The aim is a mean nearest-neighbour distance of 2.3717 Å for SiGe3 (P-4m2), with a tolerance of 0.0020 Å. The required biaxial strain in the (100) plane is located by a series of Tersoff calculations in LAMMPS 22 Jul 2025. The settings considered here are restricted to -3, -2, -1 and 0 %.

At 0 %, a value of 2.4159 Å is obtained. It is known that stretching a crystal usually moves its atoms apart. With the current value too high, the calculation was therefore repeated at -1 %, which yielded 2.4011 Å.

A straight line through the last two runs reaches the target at about -3.0 %. The nearest available setting, -3 %, gives 2.3723 Å. The result is therefore sufficiently close to the target of 2.3717 Å, and no further runs were needed.